We want to find the share of Ge replaced by Si at which Ge3N4 (P6_3/m) has a mean nearest-neighbour distance of 1.735 Å, to within 0.002 Å. The calculations use PET-OMat-S+D3(BJ) in UPET. In this set of calculations, runs are possible at 0, 33.3, 66.7, 83.3 and 100 % and nowhere in between.

The first run, at 83.3 %, gives 1.740 Å. That is too high, and one run cannot tell us which way to go, so we try 66.7 % next. It gives 1.748 Å. A straight line through the last two runs reaches the target at about 94 %. The nearest available setting is 100 %, and it gives 1.734 Å. This is within the tolerance, and no further runs are needed.